Among 12 crystals of space group P-4m2, a crystal with a minimum direct gap of 3.43 eV within 0.10 eV is sought. The minimum direct gap is calculated for one candidate at a time, with rSCAN in GPAW 26.7.0. Known values of mean atomic mass for all candidates are given in the following table.

| candidate | mean atomic mass (u) |
|---|---|
| LuTaO4 | 69.99 |
| Cd2TeSe | 107.85 |
| YGaN2 | 46.66 |
| GaBP2 | 35.62 |
| Ga2AsP | 61.34 |
| Be2SeS | 32.26 |
| Al2AsP | 39.96 |
| In2AsP | 83.88 |
| GaAlAs2 | 61.64 |
| GaAlN2 | 31.18 |
| CdHgS2 | 94.28 |
| ScTaO4 | 48.32 |

Among crystals of space group P-4m2, a higher mean atomic mass has mostly gone with a smaller minimum direct gap in earlier results. The choice of candidate is guided by this. Calculation of the first candidate, In2AsP, yields 0.51 eV. With the result too low, GaAlN2 is calculated next, as its mean atomic mass of 31.18 u is lower. The value obtained is 3.37 eV. The crystal sought is thereby found, and no further candidates are examined.